The task: find the biaxial strain in the (0001) plane at which the density of TaN (WC type) comes to 15.96 g/cm³, within 0.06 g/cm³. The runs use PBEsol in GPAW 26.7.0. For this search, the available settings are -4.5, -3, -1.5 and 0 %. Values in between cannot be calculated.

The first run, at 0 %, gives 15.19 g/cm³.
We know that stretching a crystal usually lowers its density. The current value is too low. This points to -3 % as the next setting. The result is 15.95 g/cm³.
That is close enough to 15.96 g/cm³. The search stops after two runs.